## Search over biaxial strain in the (100) plane for the band gap of Sr2TiSnO6 (I4/m)

Search over biaxial strain in the (100) plane for Sr2TiSnO6 (I4/m). Target band gap: 3.167 eV ± 0.020 eV. Method PBEsol, program VASP. Runs are possible only at -4.5, -3, -1.5 and 0 %.

At 0 % the result is 3.046 eV. Run one sat at the edge of the available settings and came out too low. With one side left to search, -1.5 % is next. Result: 3.174 eV. The target is met within tolerance after two runs. No further runs.